**Matching a target elastic constant C44 within a set of crystals of space group R3 that contain platinum**

Our target is an elastic constant C44 of 73 GPa, within 1 GPa, among 10 crystals of space group R3 that contain platinum. Candidates are calculated one at a time with PET-OMat-S in UPET 0.3.1.

We start from the formation energy values of the candidates, which earlier calculations have already provided.

```
candidate,formation energy (eV/atom)
Al4Pt3Ir,-0.99
CrPt3Si4,-0.41
Co3PtSi4,-0.52
Fe3PdPt3,-0.14
Al4Pt3Rh,-1.03
Al4CuPt3,-0.86
Co3PtSi3Ge,-0.43
Al4CoPt3,-0.89
PtIr3Sn4,-0.15
Pt4Bi7Sb,-0.22
```

We are guided by earlier results for crystals of space group R3 that contain platinum, in which a higher formation energy mostly came with a lower elastic constant C44.

1. The first candidate is Al4Pt3Ir, with an elastic constant C44 of 76 GPa.
2. This is too high, so we turn to a crystal with a higher formation energy: Al4CoPt3, whose formation energy is −0.89 eV/atom. It gives 73 GPa.

The result falls within the tolerance, so this is the crystal the search was after.